We look for the strain along [010] under uniaxial stress that brings the mean nearest-neighbour distance of TaNbO5 (Pmn2_1) to 1.8963 Å within 0.0006 Å, using MACE-MPA-0 in MACE. Runs are possible at -1, -0.5, 0, +0.5 and +1 %, and at no other setting.

The first run, at 0 %, gives 1.9015 Å. Since the value is too high and the direction unknown, we add a run at -0.5 %. It returns 1.9053 Å. A linear estimate puts the target at about +0.68 %. The closest available setting is +0.5 %, which yields 1.8981 Å. Still short of the target, we step further to +1 %, which returns 1.8953 Å. The search ends without a match. Settings +0.5 % and +1 % lie next to each other and enclose the target 1.8963 Å, yet both miss the tolerance. We report +1 % as the closest, at 1.8953 Å, and estimate by linear interpolation that the target corresponds to about +0.82 %.